This search looks for a Young's modulus of 30.6 GPa, within 7.0 GPa, among 11 crystals of space group Fm-3m, calculating one candidate at a time with PBEsol in the unnamed plane-wave code. For each candidate, the mean nearest-neighbour distance from earlier calculations is as follows:

| candidate | mean nearest-neighbour distance (Å) |
|---|---|
| Ba2FeBiO6 | 2.1211 |
| Zn2Ni6C | 2.0048 |
| Cu7Pd | 2.5550 |
| Ba2SbPO6 | 2.0263 |
| Ba2TaAsO6 | 2.1880 |
| ThGa12 | 2.4509 |
| Cs2WCl6 | 2.6364 |
| Cs2WI6 | 3.0051 |
| Li3Au | 2.6927 |
| Y6Al2N | 2.5550 |
| Cu7Au | 2.5802 |

The choice draws on earlier results for crystals of space group Fm-3m: there, a larger mean nearest-neighbour distance usually comes with a lower Young's modulus.

The first candidate is Ba2TaAsO6, with a Young's modulus of 195.5 GPa.

A larger mean nearest-neighbour distance should lower the result, so Li3Au (2.6927 Å) follows and gives 29.4 GPa.

This crystal is the one sought, and the search ends.